Here I determine, with AM05 calculations in VASP 6.6.1, the strain along [001] under uniaxial stress at which BN (zinc blende) has a maximum zone-centre phonon frequency without LO shift of 1036.8 cm⁻¹ within 1.0 cm⁻¹. I can give results for 0, +1.2, +2.4 and +3.6 % only, since these are the settings at which runs are possible.

The run at 0 % comes first and gives 1051.7 cm⁻¹. At the extreme setting used first, the computed value is too high. The remaining settings lie on a single side, and +1.2 % is taken next. It gives 1044.5 cm⁻¹. From a straight line through the last two points, the target should lie at about +2.5 %. The closest setting I can use is +2.4 %, and it gives 1036.4 cm⁻¹. With this, the search is done. The result is within the tolerance, and it took three runs.